Calculations with PET-OMAD-S in UPET are used to determine the share of Cl replaced by F at which KCl (rock salt) attains a lattice parameter a of 6.0571 Å, to within 0.0500 Å. At our disposal are runs at the settings 0, 25, 50, 75 and 100 % and at no others, and it is within this set that the answer has to be found.

We begin at 100 %, where the calculation gives 5.3093 Å. The search began at an end of the available settings, where the result proved too low. With every remaining option on the opposite side, the natural next step was 75 %, and it produced 5.6560 Å. A straight line through the last two runs reaches the target at about 46 %. The nearest available setting is 50 %, which gives 5.9037 Å. On a linear estimate based on the last two runs the target lies at roughly 35 %. Of the settings available, 25 % comes closest, and there the result is 6.0881 Å. This lies within the tolerance, and the search ends here.